Sought among 8 crystals of four elements: a volume per atom of 18.1 Å³, within 0.4 Å³. Candidates are calculated one at a time with PBEsol in the unnamed code. Each candidate with its mean atomic mass, known beforehand:

| candidate | structure | mean atomic mass (u) |
|---|---|---|
| SrSc2NbO6 | Pmc2_1 | 37 |
| ZnSnAsP | Cc | 72 |
| Ba2CaTeO6 | Fm-3m | 54 |
| AlGaAsP | Pm | 51 |
| SrCuAgGe2 | I-4m2 | 81 |
| CrHgPb2S4 | P4/mmm | 99 |
| Rb4NbGaF12 | P-3m1 | 41 |
| Rb2KNb3O9 | P3m1 | 42 |

Previous results for crystals of four elements mostly pair a higher mean atomic mass with a larger volume per atom, and candidates are chosen accordingly. First candidate: ZnSnAsP, 23.6 Å³. The value is above the target, so the next candidate has a lower mean atomic mass. This is AlGaAsP (51 u), which gives 21.5 Å³. Above the target, so a lower mean atomic mass is tried next. SrSc2NbO6, at 37 u, gives 11.8 Å³. Linear estimate for mean atomic mass: about 46 u. Next Rb2KNb3O9, the nearest remaining at 42 u: 13.2 Å³. Search ended without a match after four runs. The results so far and the search rule place the wanted mean atomic mass between 42 u and 51 u, but no untried candidate falls in that range. Closest result: AlGaAsP, with 21.5 Å³.